### Finding a crystal with a chosen bulk modulus among crystals of space group Pm-3m that contain silicon

Target: bulk modulus of 182.2 GPa ± 5.0 GPa among 10 crystals of space group Pm-3m that contain silicon. Candidates are calculated one by one with PET-OMAD-S in UPET.

Earlier calculations give the volume per atom of each candidate:

| candidate | volume per atom (Å³) |
|---|---|
| NiIr3Si8 | 14.6 |
| Si | 15.8 |
| Ca3SiS | 27.8 |
| Co3NiSi8 | 12.6 |
| Sc3GaSi | 23.7 |
| Si4Ge3Sn | 18.5 |
| CoNi3Si8 | 12.8 |
| Mg8Si3Sn | 22.1 |
| Mg8SiSn3 | 24.4 |
| Mg8SiGe3 | 21.3 |

Among crystals of space group Pm-3m that contain silicon, a larger volume per atom has mostly gone with a lower bulk modulus in earlier results. The search uses this to pick candidates. The search starts at Si4Ge3Sn, which gives a bulk modulus of 83.3 GPa. To bring the value up, CoNi3Si8 is chosen for its smaller volume per atom (12.8 Å³). Result: 164.2 GPa. Too low, so a crystal with a smaller volume per atom is next: Co3NiSi8 (volume per atom 12.6 Å³). It gives 183.0 GPa. That is within the tolerance around the target of 182.2 GPa, so this crystal is the answer. The search took three runs.